Question: which of 13 crystals that contain lead has a formation energy of -1.8854 eV/atom, within 0.1000 eV/atom? The formation energy is calculated with r2SCAN in VASP, one candidate at a time. The volume per atom of each candidate is known from earlier calculations and listed below.

| candidate | structure | volume per atom (Å³) |
|---|---|---|
| TiNiGePb | Pmn2_1 | 18.40 |
| Li2GePbS4 | P-42_1m | 22.33 |
| Pb4Te3S | Pm-3m | 32.88 |
| K2PbP3 | R-3m | 24.06 |
| BaSrPb2O6 | P4/mmm | 15.55 |
| Ba2PdPbO4 | I4/mmm | 17.53 |
| MgSc2PbO6 | Imm2 | 12.25 |
| SiPb3 | P3m1 | 35.76 |
| SrNb2PbO6 | I-42m | 13.22 |
| ZnPb3 | P6_3/mmc | 27.77 |
| Zr2AlRh4Pb | R-3m | 16.84 |
| CdPbTeS | R3m | 27.21 |
| HgPbSe2 | R-3m | 26.46 |

For crystals that contain lead, a larger volume per atom has mostly gone with a higher formation energy in earlier results, and the choice follows this.

First candidate: ZnPb3, with 0.1616 eV/atom. The value exceeds the target, so the choice moves to a smaller volume per atom. SrNb2PbO6 (13.22 Å³) gives -2.6852 eV/atom. A linear estimate puts the target at a volume per atom of about 17.31 Å³. Ba2PdPbO4, at 17.53 Å³, is the nearest remaining candidate and gives -1.9168 eV/atom. The search is over: this is the crystal sought. Total: three runs.